Our task is to find the biaxial strain in the (0001) plane at which MgZnHg6Te6SeS (R3m) has a volume per atom of 30.908 Å³, within 0.060 Å³. Calculations with PBEsol, run in VASP 6.6.1, will answer it. Only the settings -1.5, -0.75, 0, +0.75 and +1.5 % are open to calculation, and no values in between can be tried.

At 0 %, the starting point, the result is 31.483 Å³. So far the value is too high. Physics gives a clear hint here: stretching a crystal usually gives it more volume. Following that hint, we move to −0.75 % and obtain 31.192 Å³.

The last two points, joined by a straight line, reach the target at about −1.48 %. At −1.5 %, the nearest setting, the result is 30.889 Å³. This is within the tolerance, and the search ends here after three runs.